**Looking through crystals that contain nickel for a given density**

I used PBEsol in VASP to find which of 10 crystals that contain nickel reaches a density of 5.839 g/cm³. The tolerance was 0.100 g/cm³, and each run covered one candidate. Below is the mean atomic mass of each candidate, known before the search.

| candidate | structure | mean atomic mass (u) |
|---|---|---|
| Co3Ni3Ru2 | P4mm | 69.38 |
| Ni5Pd2PtSi8 | Pm | 57.88 |
| CoNiPd | P3m1 | 74.68 |
| ZrHfNi6 | P-6m2 | 77.73 |
| FeNi6Pd | P4/mmm | 64.30 |
| ZrCo2NiGe4 | Pm | 69.79 |
| TiCoNiSi2 | I-4m2 | 44.33 |
| Fe4CoNi | Pm | 56.83 |
| VZnNi | Imm2 | 58.34 |
| Fe2NiPd | Pmm2 | 69.20 |

The choice was guided by earlier results for crystals that contain nickel. In those, a higher mean atomic mass mostly came with a higher density.

The search began with Fe4CoNi. That gives 8.625 g/cm³.

Too high, so I picked TiCoNiSi2, whose mean atomic mass is lower at 44.33 u. Its result is 5.884 g/cm³.

This is the one. The search among the crystals stops here.